Finding the biaxial strain in the (001) plane that gives Si3Ge4Sn3 (Cm) the wanted mean nearest-neighbour distance

This entry searches for the biaxial strain in the (001) plane at which the mean nearest-neighbour distance of Si3Ge4Sn3 (Cm) is 2.4713 Å, allowing 0.0020 Å. r2SCAN calculations in VASP 6.6.1 supply the values. Runs are possible only at the following settings: -3, -2, -1 and 0 %.

I start at 0 %, which gives 2.4765 Å.

So far the result is too high. It is known that stretching a crystal usually moves its atoms apart. That points to -1 % as the next setting, and it gives 2.4666 Å.

The target of 2.4713 Å sits between the results for -1 % and 0 %, two neighbouring settings, and neither result is close enough. So the search stops here without a match. The closest run is -1 %, which gives 2.4666 Å. A straight line between the two results would cross the target at about -0.5 %.